Finding the pressure at which Rb2Se (antifluorite) reaches a chosen lattice parameter a

Calculations with CHGNet 0.3.0 in the chgnet package are used to find out which pressure brings the lattice parameter a of Rb2Se (antifluorite) to 7.83 Å, to within 0.02 Å. No settings other than 0, 1, 2 and 4 GPa can be used in the calculations.

A first run is made at 0 GPa, and it gives 8.10 Å.

Because pressure usually shortens the lattice parameters, and the value at this point is too high, it makes sense to move to 1 GPa. This run gave 7.95 Å.

Following a straight line through the last two points, the target should be reached at about 1.8 GPa. At 2 GPa, the closest setting available, the result is 7.82 Å.

This meets the target of 7.83 Å within the tolerance, and the search ends.